Finding the share of Mg replaced by Cd that gives MgO (rock salt) the wanted lattice parameter a

We're searching for the share of Mg replaced by Cd that gives MgO (rock salt) a lattice parameter a of 4.76 Å, plus or minus 0.03 Å, by running PBE+D3 in CP2K at several settings. The set of possible runs is limited to 0, 25, 50, 75 and 100 %.

At 25 %, the first calculation comes out at 4.44 Å. The result is too low. To find out which direction helps, we make a second run at 0 %, which comes out at 4.25 Å.

A linear estimate from the last two points puts the target near 67 %. So we go to 75 %, the closest available setting, and get 4.68 Å. Using a straight line through the two latest runs, we'd expect the target at about 89 %. We run the nearest setting, 100 %, and get 4.77 Å. This is close enough to the target of 4.76 Å, and we can stop.